Exercise: which of 12 crystals that contain gallium has a volume per atom of 13.48 Å³, within 0.70 Å³? The volume per atom is calculated with PBE in VASP, one candidate at a time.

For each candidate, the mean atomic mass is given:

```
candidate      structure  mean atomic mass (u)
Al2Ga5In3Sb10         Pm                  98.2
Ga5Sb4P              R3m                  86.7
Y5GaFe2Co3          Cmcm                  73.0
Ga2CdSe4          spinel                  81.1
Al2GaIn3N6          P31m                  46.0
TaNbGa6             Cmme                  86.5
Mn6GaBi            P-6m2                  76.0
Ga4Sb2AsP             Cm                  78.5
AlGaIn6Se8          Amm2                  88.6
Sc3Ga3WO12            R3                  37.9
AlGa6InP8             Pm                  50.5
Ga2InSb3            Imm2                 103.3
```

Earlier results for crystals that contain gallium show that a higher mean atomic mass mostly goes with a larger volume per atom. This guides the choice.

1. The first candidate is Ga2CdSe4, with a volume per atom of 24.49 Å³.
2. Since the value is too high, Al2GaIn3N6 follows, its mean atomic mass being lower at 46.0 u. It yields 13.47 Å³.

Its value matches 13.48 Å³ within the tolerance, so this is the crystal looked for.